At which biaxial strain in the (010) plane does BiPO4 (Cmcm) have a density of 5.995 g/cm³? A deviation of up to 0.010 g/cm³ is accepted. The search uses PET-OMat-S calculations run in UPET. The set of accessible settings is limited to 0, +0.75, +1.5 and +2.25 %.

The first run is made at +1.5 %. It gives 5.916 g/cm³. The current value is too low. It is known that stretching a crystal usually lowers its density. The next setting is chosen on that basis. The run uses 0 %. It gives 6.063 g/cm³. Drawing a straight line through the last two runs puts the target at about +0.69 %. The run is made at +0.75 %, as close as possible. It gives 5.989 g/cm³. The tolerance is met. The search concludes with three runs in total.